## The band gap of WMoSe4 (P-6m2) as a function of biaxial strain in the (0001) plane

We searched for the biaxial strain in the (0001) plane that brings the band gap of WMoSe4 (P-6m2) to 0.81 eV within 0.01 eV, calculating each setting with PBE+D3(BJ) in GPAW 26.7.0. The available runs are restricted to -1.5, 0, +1.5 and +3 %, and intermediate settings were not computed.

The first run, at 0 %, gives 0.77 eV.

Since the value is too low and one run cannot tell which way to go, we checked +1.5 % as well and found 0.75 eV.

Moving the wrong way, the result called for a run on the other side, at −1.5 %, which yields 0.81 eV.

The result falls within the tolerance, so no further runs are needed. In total the search took three runs.